### AlB7N8 (P-6m2): setting the lattice parameter c by pressure

The question is which pressure brings the lattice parameter c of AlB7N8 (P-6m2) to 26.148 Å, within 0.080 Å. Calculations with r2SCAN+D3(BJ) in VASP answer it. Runs are possible only at 0, 1, 2 and 3 GPa.

Starting at 0 GPa yields 26.814 Å. The value so far is too high. It is known that pressure usually shortens the lattice parameters. This points to 2 GPa. The run there gave 25.572 Å. Fitting a straight line to the last two points puts the target at about 1.1 GPa. The run at 1 GPa, the nearest option, gives 26.105 Å. This is within the tolerance. The search ends.